This study seeks the share of Al replaced by Pb that brings the distance to the site's neighbours of Al4As3P (Pmm2) to 2.801 Å, within 0.020 Å, by means of r2SCAN calculations with VASP. Runs could be performed exclusively at 0, 6.25, 12.5 and 25 %, and no intermediate settings were considered.

A first calculation is made at 12.5 %, giving 2.758 Å. The first value is below the target, and a single point cannot show the trend. A run at 25 % therefore follows, giving 2.802 Å. The value thus meets the target of 2.801 Å within the stated tolerance, and the search ends here after two runs.